# Identifying a crystal with the target mean nearest-neighbour distance among crystals of space group C2/m

Among 12 crystals of space group C2/m, we look for one with a mean nearest-neighbour distance of 2.08 Å within 0.03 Å, calculating candidates one at a time with r2SCAN+rVV10 in the unnamed code. The table gives the known mean atomic mass of each candidate.

| candidate | mean atomic mass (u) |
|---|---|
| MnAl2FeF10 | 25 |
| SiGeSn | 73 |
| ZrSeS | 67 |
| AlBr3 | 67 |
| PdSiS3 | 46 |
| HfPtS4 | 84 |
| ZrTi5N6 | 35 |
| Ti3TaMn4 | 68 |
| Bi4Te3S3 | 131 |
| Ga4Te3S3 | 76 |
| YAl5N6 | 26 |
| Y2Si2O7 | 31 |

Among crystals of space group C2/m, a higher mean atomic mass has mostly gone with a larger mean nearest-neighbour distance in earlier results. The choice is guided by this.

1. The first candidate, YAl5N6, gives 2.03 Å.
2. This is too low, so a crystal with a higher mean atomic mass follows: ZrTi5N6 (35 u), which gives 2.09 Å.

It is thus the crystal sought, identified after two runs.